Finding the biaxial strain in the (001) plane that gives SiC3 (P-4m2) the wanted volume per atom

The question here is at which biaxial strain in the (001) plane the volume per atom of SiC3 (P-4m2) reaches 8.33 Å³, within 0.04 Å³. I answer it with calculations using TPSS in VASP. The calculations can be set up at 0, +1.5, +3 and +4.5 %, and at no other settings.

The run at 0 % comes out at 8.06 Å³. The value so far is too low. Since stretching a crystal usually gives it more volume, the next run moves to +3 %, which gives 8.45 Å³. A linear estimate from the last two points puts the target near +2.1 %. I run at +1.5 %, the closest setting, and get 8.26 Å³. The available settings do not allow a result within the tolerance of the target. The two neighbours +1.5 % and +3 % bracket the target of 8.33 Å³, but both miss it. The better of them is +1.5 %, with 8.26 Å³. Drawing a straight line between their results, the target is reached at about +2.1 %.

The table below lists all runs described above, in the order in which they were made.

```
strain (%),volume per atom (Å³)
0,8.06
3,8.45
1.5,8.26
```